The question is at which strain along [1-100] under uniaxial stress the volume per atom of WS2 (R3m) reaches 18.41 Å³, within 0.01 Å³. Calculations with rVV10 in the unnamed plane-wave code answer it. Calculations are available only at -2.4, -1.6, -0.8 and 0 %, so the answer must be chosen from these settings.

Starting at 0 % gives 18.57 Å³. Because stretching a crystal usually gives it more volume, a value that is too high calls for a move to -0.8 %. That setting gives 18.49 Å³. A linear estimate from the last two results puts the target at about -1.60 %, so the run is made at -1.6 %, the closest setting available, and gives 18.41 Å³. The result is within the tolerance, which ends the search after three runs.